**Matching a wanted Young's modulus among crystals of space group I-4**

Which of 12 crystals of space group I-4 has a Young's modulus of 74 GPa, within 2 GPa? We calculate the Young's modulus for one candidate at a time, with PET-OMAD-S in UPET 0.3.1.

Earlier calculations have already provided the mean nearest-neighbour distance of every candidate:

| candidate | mean nearest-neighbour distance (Å) |
|---|---|
| AlInCdSe4 | 2.47 |
| AlHgBiTe4 | 2.73 |
| AlGaCdTe4 | 2.66 |
| ScAlCuAgS4 | 2.32 |
| BeSO4 | 1.50 |
| TiZnCuAgS4 | 2.30 |
| GaInCdTe4 | 2.69 |
| BaSrMo2O8 | 1.92 |
| LiGa2AgTe4 | 2.66 |
| AlGaAg2Se4 | 2.46 |
| AlInAg2Te4 | 2.69 |
| HfSnTe4 | 2.74 |

The choice is guided by earlier results for crystals of space group I-4: there, a larger mean nearest-neighbour distance mostly means a lower Young's modulus.

1. The first candidate is AlInAg2Te4, with a Young's modulus of 43 GPa.
2. The value falls short, so we choose a smaller mean nearest-neighbour distance. BaSrMo2O8, with 1.92 Å, gives 73 GPa.

This crystal is therefore the one looked for. Search complete after two runs.